# The thickness of a film with (010) faces at which Al2GaAs2P (Cm) reaches a target ionisation energy

Target: an ionisation energy of 5.293 eV for Al2GaAs2P (Cm), within 0.020 eV, reached by adjusting the thickness of a film with (010) faces. Method: PBE, in Quantum ESPRESSO 7.5. Calculations are available only at the following settings: 4, 6, 8 and 10 Å.

Run 1 is made at 6 Å. It gives 5.358 eV. Since the result is too high and the direction of change is not yet known, a second setting, 8 Å, is tested. It gives 5.351 eV. The last step went the right way but not far enough, so the next run is at 10 Å, further on. It gives 5.305 eV. The result lies close enough to the target of 5.293 eV, and the search stops after three runs.